The density of crystals of space group Fmm2 that contain germanium: a screening for a target value

The question is which of 12 crystals of space group Fmm2 that contain germanium has a density of 7.14 g/cm³, to within 0.20 g/cm³. Candidates are calculated one after the other with PET-OMat-S in UPET.

For each candidate the mean atomic mass is known in advance, as listed below.

| candidate | mean atomic mass (u) |
|---|---|
| SiGe4Sn3C8 | 48 |
| Fe2SiGe3 | 60 |
| Si2Ge3Pb2C | 88 |
| Cu2HgGeTe2S2 | 90 |
| LaNi2SiGe | 71 |
| Co2Ni2Si7Ge | 42 |
| Ti2V2SiGe3 | 55 |
| W5Si9Ge | 83 |
| SiGeSn2 | 85 |
| Li6Zn2Ir6GeSn | 95 |
| Si3Ge4SnC8 | 37 |
| Cu2GeP2Cl2 | 48 |

In crystals of space group Fmm2 that contain germanium, the density has mostly increased with the mean atomic mass in earlier results. The search relies on this tendency when choosing candidates.

1. First, Li6Zn2Ir6GeSn is examined. Its density is 11.21 g/cm³.
2. Since the result is too high, a candidate with a lower mean atomic mass is chosen. SiGe4Sn3C8 has a mean atomic mass of 48 u and gives 5.95 g/cm³.
3. A linear estimate from the last two results places the target near a mean atomic mass of 59 u. The closest remaining candidate is Fe2SiGe3, at 60 u. Its result is 7.07 g/cm³.

This crystal is therefore the one sought, and the search ends.